The target is a mean nearest-neighbour distance of 2.714 Å (within 0.003 Å) for AlAg (Pmmn). Calculations with PET-MAD-S 1.6 in UPET locate the required biaxial strain in the (010) plane. We considered exclusively the values -1.2, 0, +1.2 and +2.4 %.

We start at 0 % and obtain 2.738 Å.

The value so far is too high. Since stretching a crystal usually moves its atoms apart, the next run uses −1.2 % and gives 2.714 Å. This value is within the tolerance, and the search stops here after two runs.